### BaSe (rock salt): density controlled by pressure

For BaSe (rock salt), the pressure is sought at which the density comes to 5.168 g/cm³ (within 0.040 g/cm³). The runs use MS2 in VASP 6.6.1. The accessible settings are limited to 0, 2, 4 and 8 GPa.

A first run at 0 GPa yields 4.946 g/cm³. So far the value is too low, and pressure raises the density. Hence the next run uses 4 GPa. Result: 5.386 g/cm³. A straight line through the last two runs reaches the target at about 2.0 GPa. The nearest available setting is 2 GPa, which gives 5.181 g/cm³. This lies within the tolerance of the target, so no further run is needed. Total: three runs.